For ScTaO4 (P2/c), we look for the biaxial strain in the (001) plane at which the maximum zone-centre phonon frequency without LO shift equals 848 cm⁻¹ to within 3 cm⁻¹. Each run uses PET-MAD-S 1.6+D3(BJ) in UPET. The available runs cover -4.5, -3, -1.5 and 0 % and no other settings.

A first run at 0 % yields 810 cm⁻¹.

Run one was made at the edge of the available settings. Its value was too low, which leaves settings on one side only. Setting −1.5 % comes next and gives 829 cm⁻¹.

Drawing a straight line through the last two points gives about −3.0 %. The nearest setting we can use, −3 %, yields 850 cm⁻¹.

With this, the target is met and the search is complete.

Every run described above appears in the following table, in order of execution.

```
strain (%)  max. phonon at Γ, no LO shift (cm⁻¹)
0                                            810
−1.5                                         829
−3                                           850
```